Target: a mean nearest-neighbour distance of 2.6246 Å ± 0.0090 Å for MoSe2 (single layer). Runs with PBE in GPAW 26.7.0 vary the share of Se replaced by Te until the target is met. Runs are possible only at 0, 12.5, 62.5, 87.5 and 100 %.

We start at 12.5 % and get 2.5567 Å. That is too low. One run does not show which way to go, so a second run follows at 87.5 %. It gives 2.6667 Å. The linear estimate from the last two runs is about 59 %. We run at 62.5 %, the closest available setting, and get 2.6206 Å. This lies within the tolerance, so the search ends after three runs.

In order of execution, the runs are as follows.

| share replaced (%) | mean nearest-neighbour distance (Å) |
|---|---|
| 12.5 | 2.5567 |
| 87.5 | 2.6667 |
| 62.5 | 2.6206 |